The volume per atom of ZnS (zinc blende) as a function of pressure

At which pressure does the volume per atom of ZnS (zinc blende) reach 16.8 Å³, within 0.2 Å³? Calculations with LDA in the unnamed code are used to answer this. Calculations are available at -2, -1, 0, 0.9, 2.1, 4.5, 9, 15, 22.5 and 30 GPa and at no other settings.

At 0 GPa, the starting point, the result is 18.6 Å³. It is known that pressure lowers the volume per atom. Given a value that is too high, the search turns to 2.1 GPa, where the result is 18.1 Å³. A straight line through the last two runs reaches the target at about 7.56 GPa. The nearest available setting is 9 GPa, which gives 17.1 Å³. Moving the same way as before, but further, the next run at 15 GPa gives 16.3 Å³. For the target of 16.8 Å³, the search ends without a match. The adjacent settings 9 GPa and 15 GPa fall on either side of it, neither within the tolerance. Closest is 9 GPa, at 17.1 Å³, and a straight line between the two results meets the target near 11.25 GPa.